**Finding the thickness of a film with (100) faces that gives Mg2AlAgS4 (I-42m) a chosen minimum direct gap**

Using PBEsol in the unnamed plane-wave code, I searched for the thickness of a film with (100) faces at which Mg2AlAgS4 (I-42m) has a minimum direct gap of 1.820 eV, with a tolerance of 0.006 eV. In practice, runs were possible at the following settings and no others: 5.7, 8.5, 11.3 and 14.2 Å.

The search began with a run at 8.5 Å, giving 1.764 eV. This is too low, and one run does not show which way to go, so a second run was made at 14.2 Å. It gives 1.699 eV.

Going the other way, to 5.7 Å, gives 1.824 eV. As this falls within the tolerance, no further runs were needed.